Our task is to find the biaxial strain in the (001) plane that brings the density of MnNi3 (Cu3Au type) to 8.60 g/cm³, within 0.01 g/cm³. Each trial is a calculation with MEAM, run in LAMMPS 22 Jul 2025. The available settings are limited to -2.25, -1.5, -0.75 and 0 %. Other settings cannot be computed.

We start at -0.75 %. The result is 8.55 g/cm³. Here the result is too low. Since stretching a crystal usually lowers its density, we can tell where to look rather than guess. The next run uses -2.25 %, and it yields 8.66 g/cm³.

From the last two points, a straight line predicts the target at roughly -1.43 %. At -1.5 %, the nearest available setting, we get 8.60 g/cm³. This meets the target of 8.60 g/cm³ within the tolerance. The search took three runs.